This entry documents a search for the biaxial strain in its plane at which BiSb3Te4Se2 (single layer) attains an electron affinity of 4.55 eV (tolerance 0.01 eV), using PBE in VASP 6.6.1. Calculations are available only at the following settings: -0.5, 0, +0.5 and +1 %.

The run at +1 %, the first of the series, gives 4.62 eV. A value that is too high at the outermost setting leaves only one direction open. This was the outcome of the first run, and the search continued with 0 %, which gave 4.47 eV. A straight line through the last two runs reaches the target at about +0.53 %. The nearest available setting is +0.5 %, which gives 4.55 eV. The result is close enough to 4.55 eV, so no further runs are needed. The search took three runs.